Calculations with HSE06 in VASP are used to find the strain along a shortest lattice vector under uniaxial stress that brings the minimum direct gap of Ge2TeSe (single layer) to 1.014 eV, within 0.005 eV. Relaxation of the crystal structures had been done with PBEsol before the present calculations. Calculations can be done at -1.5, 0, +1.5 and +3 % and at no other setting.

At +3 %, the first run gives 1.096 eV. A value that is too high at the outermost setting leaves a single direction open. The search therefore continues with 0 % and obtains 1.017 eV. The result lies close enough to 1.014 eV, so the search stops after two runs.